We are looking among 11 crystals that contain tellurium for one with a density of 6.37 g/cm³, to within 0.10 g/cm³. Each candidate is calculated separately with PBEsol in VASP 6.6.1.

For every candidate we already know the mean atomic mass. It is listed below.

| candidate | structure | mean atomic mass (u) |
|---|---|---|
| Zn6TeSeS4 | R3 | 60.59 |
| MgAg2SnTe4 | Ama2 | 108.64 |
| Zn3HgTe4 | P3m1 | 113.39 |
| Pb5Te3Se2 | C2/m | 157.67 |
| Cd4Hg4Te7Se | P3m1 | 139.01 |
| Pd4Te5Se3 | R3 | 108.38 |
| Sn2Sb2Te3Se2 | Cm | 113.52 |
| RbAuTe | Pmma | 136.68 |
| SrAl2Te4 | I422 | 93.14 |
| Cd5HgTe6 | P31m | 127.35 |
| Mg7HgTe2S6 | P3m1 | 51.14 |

For crystals that contain tellurium, earlier results show a density that is mostly higher where the mean atomic mass is higher. We let this guide which candidate to try. We start with MgAg2SnTe4, which gives 5.52 g/cm³. That is too low, so next we take a crystal with a higher mean atomic mass: Cd5HgTe6, whose mean atomic mass is 127.35 u. It gives 6.17 g/cm³. From the two latest results, a straight line gives a mean atomic mass of roughly 133.11 u. Among those left, RbAuTe is nearest with 136.68 u, and its result is 6.39 g/cm³. This is close enough to the target of 6.37 g/cm³, and the search ends with this crystal after three runs.